Target: an effective electron mass of 0.23 mₑ, within 0.01 mₑ. The candidates are 9 crystals of space group P-3m1. We run PBE calculations in CP2K 2026.2, one crystal after another. The table below shows the minimum direct gap for each candidate. These values come from earlier calculations.

| candidate | minimum direct gap (eV) |
|---|---|
| YScAl2O6 | 4.157 |
| BaSrMg4Bi4 | 0.409 |
| Lu2GaInO6 | 1.188 |
| Ba3Zr2HfO9 | 3.436 |
| KTlCl2 | 3.667 |
| KTlBr2 | 3.195 |
| LuGa2InO6 | 1.687 |
| KTlI2 | 2.959 |
| LuYAl2O6 | 3.878 |

Earlier results for crystals of space group P-3m1 show a trend. Those with a larger minimum direct gap mostly have a larger effective electron mass. We use this to guide the choice. Candidate 1 is LuGa2InO6. It gives 0.25 mₑ. Above target. The next choice is Lu2GaInO6, with a smaller minimum direct gap of 1.188 eV. Its result is 0.23 mₑ. With 0.23 mₑ, Lu2GaInO6 is close enough to 0.23 mₑ. We stop here after two runs.